Which of 14 crystals of space group P-3m1 has a mean nearest-neighbour distance of 2.504 Å, within 0.030 Å? The mean nearest-neighbour distance is calculated for one candidate at a time with PBE in VASP 6.6.1. Each candidate's mean atomic mass, known beforehand, is given in the table below.

```
candidate,mean atomic mass (u)
ZnPtSe2,105
Ti2AlGa3O9,32
GePb,140
Bi2Te,182
NbV2C3,38
TaVN2,65
Ti2Nb,63
FeCoNi2,58
LuScF6,42
GeSnSb2,109
ScGa2InS6,49
Ag3IBr2,102
Zr4Mo2CN,73
Al3Ag2,59
```

The choice is guided by earlier results for crystals of space group P-3m1, in which a higher mean atomic mass is mostly accompanied by a larger mean nearest-neighbour distance. Starting with Al3Ag2, one obtains 2.615 Å. The value lies above the target, so ScGa2InS6, whose mean atomic mass of 49 u is lower, is calculated next, giving 2.486 Å. That result is within the tolerance, and this crystal is therefore the one sought.